Selection of crystals that contain selenium by volume per atom

The search seeks, among 15 crystals that contain selenium, one with a volume per atom of 27.7 Å³ to within 0.3 Å³, calculating each candidate in turn with PBEsol in VASP.

The table lists the known mean atomic mass of every candidate.

| candidate | structure | mean atomic mass (u) |
|---|---|---|
| Mn4Te3Se | P-6m2 | 85 |
| InAgSe2 | R3m | 95 |
| AlInAg2Se4 | Ama2 | 84 |
| Pb5Te4Se | I4/mmm | 163 |
| Na3VSe4 | I-43m | 54 |
| MgBeSe2 | P-4m2 | 48 |
| SnPb3TeSe2S | Pmmm | 132 |
| MgSc4MnSe8 | F-43m | 64 |
| In2Se3 | C2/m | 93 |
| Cd8Te3Se4S | R3m | 102 |
| Cu2GeSe3 | Cc | 73 |
| Cd4TeSeS2 | P1 | 90 |
| ZnCd4Se3S2 | Imm2 | 82 |
| MgZnSe2 | Pmc2_1 | 62 |
| Ca2HfSe4 | I4/mmm | 82 |

Earlier results for crystals that contain selenium show that those with a higher mean atomic mass mostly have a larger volume per atom, which guides the choice of candidates.

The first candidate, MgSc4MnSe8, gives a volume per atom of 24.0 Å³. Too low, so the search turns to a higher mean atomic mass, choosing InAgSe2 (95 u), which gives 27.5 Å³. This meets the target of 27.7 Å³ within the tolerance, so the crystal is the one looked for.